Adjustment of biaxial strain in the (001) plane to reach the required volume per atom of HgSe (zinc blende)

The objective was a volume per atom of 31.251 Å³ (tolerance 0.030 Å³) for HgSe (zinc blende), adjusted through the biaxial strain in the (001) plane. Runs were done in UPET with PET-OMat-S. The available runs covered -1.2, 0, +1.2 and +2.4 %, and nothing in between or beyond.

The starting point was 0 %. The result was 30.822 Å³. Because stretching a crystal usually gives it more volume, and because the value so far was too low, the search continued with +1.2 %. This run gave 31.054 Å³. A linear estimate from the last two results put the target at about +2.2 %. The run was made at +2.4 %, the closest setting, and gave 31.260 Å³. That value lay within the tolerance, and the search was closed.